We search for the share of Y replaced by Sc at which the product of resistivity and mean free path of YSb (rock salt) equals 40.65 ×10⁻¹⁶ Ω m² within 0.80 ×10⁻¹⁶ Ω m², using PBE in VASP 6.6.1. Runs can only be done at 0, 33.3, 66.7 and 100 %. Nothing in between is available.

The search begins at 66.7 %, with a result of 45.42 ×10⁻¹⁶ Ω m². With the value too high and no trend from one run, the next calculation at 0 % gives 55.96 ×10⁻¹⁶ Ω m². Joining the last two results by a straight line gives about 97 % for the target. At 100 %, the nearest setting, the result is 40.26 ×10⁻¹⁶ Ω m². This meets the tolerance, which ends the search after three runs.

The table lists all runs described above, in the order in which they were made.

```
share replaced (%),resistivity × mean free path (×10⁻¹⁶ Ω m²)
66.7,45.42
0,55.96
100,40.26
```